Which of 11 crystals that contain silicon has an estimated Vickers hardness of 9.9 GPa, within 0.3 GPa? The estimated Vickers hardness is calculated with r2SCAN in VASP 6.6.1, one candidate at a time.

The table below collects the bulk modulus of the candidates, as found in earlier calculations.

| candidate | bulk modulus (GPa) |
|---|---|
| Si6Ge5C (P31m) | 97 |
| Si7C (P-4m2) | 111 |
| Si5Sn3 (Amm2) | 69 |
| Si7C (I-42m) | 117 |
| Si3C (Cmcm) | 134 |
| Si3C (P-4m2) | 133 |
| SiGe4Sn3 (P-43m) | 60 |
| Si2C (P3m1) | 148 |
| Si7C (Amm2) | 106 |
| Si3Ge (P-4m2) | 92 |
| Si2Ge (I-4m2) | 88 |

In earlier results for crystals that contain silicon, a higher estimated Vickers hardness is mostly found together with a higher bulk modulus. This helps in picking the next candidate.

For the first candidate, Si3C (P-4m2), the calculated estimated Vickers hardness is 14.5 GPa. The result is too high. Turning to a lower bulk modulus, the next candidate is Si3Ge (92 GPa), which gives 9.9 GPa. The search ends here, as this crystal is the one that was looked for.